For SnSeS (P3m1), where does the in-plane stress hit 0.992 GPa, to within 0.200 GPa, as we vary the biaxial strain in the (0001) plane? We find out with PBE+D3(BJ) in GPAW. What we have to work with is a fixed set of settings, namely -1.6, -0.8, +0.8 and +1.6 %.

Our opening run at +1.6 % yields 1.916 GPa.
The value so far is too high, and since more stretching needs more tensile stress, the next setting to try is +0.8 %, which gives 0.998 GPa.
This lands close enough to 0.992 GPa, so we are done after two runs.